A search among crystals of space group R-3m that contain tellurium for a chosen lattice parameter a

Goal: a lattice parameter a of 4.7660 Å, to within 0.0200 Å. The candidates are 11 crystals of space group R-3m that contain tellurium. optB88-vdW calculations in CP2K are run for one at a time.

Known beforehand is the mean atomic mass of each candidate:

| candidate | mean atomic mass (u) |
|---|---|
| Y4Te3 | 105.49 |
| PbBi2Te4 | 162.22 |
| Sn2TeSe | 111.00 |
| Ge2TeSe | 87.96 |
| Y2TeSe | 96.10 |
| Nb4Te3 | 107.77 |
| LaTlTe2 | 149.62 |
| In2Te3 | 122.49 |
| CsLaTe2 | 131.75 |
| Sc4Te5Se | 89.68 |
| KLaTe2 | 108.30 |

Earlier results for crystals of space group R-3m that contain tellurium show a trend. Those with a higher mean atomic mass mostly have a larger lattice parameter a. This guides the choice.

Candidate one is Sc4Te5Se. Its calculated lattice parameter a is 4.0827 Å.

Below target, so the search turns to a higher mean atomic mass. CsLaTe2 has 131.75 u and gives 4.7592 Å.

With 4.7592 Å, CsLaTe2 meets the target. In total, two runs were made.